At which share of Te replaced by Se does the mean nearest-neighbour distance of PdTe2 (Pa-3) reach 2.6706 Å, within 0.0100 Å? Calculations with r2SCAN in the unnamed code answer this. Only the values 0, 37.5, 50, 87.5 and 100 % can be sampled in the calculations.

A first run at 100 % yields 2.4657 Å. Run one used the outermost setting, and the value came out too low. The remaining settings are all on one side. The search moved to 87.5 %. This run gave 2.4934 Å. The last two runs, joined by a straight line, point to about 8 %. At 0 %, the nearest available setting, the result is 2.7613 Å. A linear estimate from the last two runs puts the target near 30 %. The closest setting is 37.5 %. It gives 2.6638 Å. This result lies close enough to the target of 2.6706 Å. The search stops after four runs.